Which of 10 sheets that contain sulfur comes to an electron affinity of 3.707 eV, within 0.060 eV, was determined through successive HSE03 calculations in VASP, one candidate per run. All calculations start from geometries that had been relaxed with PBE+D3(BJ). For each candidate, the band gap had already been calculated. These values are as follows.

| candidate | form | band gap (eV) |
|---|---|---|
| GeSnSe2S2 | single layer | 0.749 |
| Hf2TiSnS8 | single layer | 1.286 |
| SnS2 | 3 layers | 2.109 |
| MoS2 | turned 180°, S over Mo | 1.639 |
| PtS2 | 4 layers | 0.757 |
| Bi2S3 | single layer | 1.590 |
| GaInSeS | 2 layers | 1.855 |
| Sb2S3 | 2 layers | 1.493 |
| WS2 | single layer | 2.259 |
| TiS2 | single layer | 0.414 |

Earlier results for sheets that contain sulfur show that those with a larger band gap mostly have a smaller electron affinity, and this trend guided the choice.

The initial candidate, GaInSeS, has a calculated electron affinity of 4.359 eV. The result lies above the target, and the search moves to a larger band gap. For WS2 (2.259 eV) the calculation yields 3.706 eV. Its result meets the target of 3.707 eV within the tolerance, which identifies it as the crystal sought.